Determination of the strain along [110] under uniaxial stress at which Fe (bcc) attains a specified volume per atom

For Fe (bcc), the strain along [110] under uniaxial stress is to be found at which the volume per atom equals 10.97 Å³ within 0.01 Å³. Runs are made with PBEsol in Quantum ESPRESSO 7.5. Only the settings 0, +0.75, +1.5 and +2.25 % can be used for runs.

A first calculation is made at 0 %, with the result 10.91 Å³. Because stretching a crystal usually gives it more volume, a value that is too low indicates on which side the search should continue. Accordingly, +1.5 % is tried next, and 10.96 Å³ is obtained. The result agrees with the target, 10.97 Å³, to within the tolerance. The search is therefore stopped.